# The maximum gap near the Fermi level of point defects in crystals that contain silver: finding a match to a target

One at a time, 12 point defects in crystals that contain silver are calculated with HISS in the unnamed plane-wave code until one has a maximum gap near the Fermi level of 1.2 eV, within 0.1 eV.

Known values of distance to the site's neighbours from earlier calculations:

```
candidate     crystal structure                      defect  mean distance to neighbours (Å)
CuAgHgSiSe4                 I-4  Bi-doped, cell of 32 atoms                             2.83
GaAgO2                   Pna2_1   S-doped, cell of 32 atoms                             2.24
Ag2HgGeTe3S                  Cm  Se-doped, cell of 32 atoms                             2.54
SrAgBiSe3                P2_1/m  Sn-doped, cell of 24 atoms                             2.88
Ag2SiTe3                 Cmc2_1  Au-doped, cell of 36 atoms                             2.75
AlAgO2                   Pna2_1  Zn-doped, cell of 32 atoms                             1.95
ZnCuAgSnTe4                 I-4  Ti-doped, cell of 32 atoms                             2.62
BeAg2SiS4                   I-4  Sn-doped, cell of 40 atoms                             2.37
CdAg2GeTe4                I-42m  Sn-doped, cell of 32 atoms                             2.75
Ag2HgSiSe2S2                 C2   O-doped, cell of 32 atoms                             1.58
InAgSe2                   I-42d   S-doped, cell of 40 atoms                             2.52
CdAg2SnSe2S2               Fmm2   O-doped, cell of 32 atoms                             2.27
```

For point defects in crystals that contain silver, earlier results link a larger distance to the site's neighbours to lower values of maximum gap near the Fermi level in most cases, which guides the choice of candidate.

1. The first candidate is Bi-doped CuAgHgSiSe4, with a maximum gap near the Fermi level of 0.5 eV.
2. The value is too low, so S-doped InAgSe2 is tried next for its smaller distance to the site's neighbours of 2.52 Å. It gives 1.5 eV.
3. A linear estimate from the last two results points to a distance to the site's neighbours of about 2.61 Å. The nearest remaining candidate is Ti-doped ZnCuAgSnTe4, at 2.62 Å, which gives 1.1 eV.

This is the crystal that was looked for, and the search ends.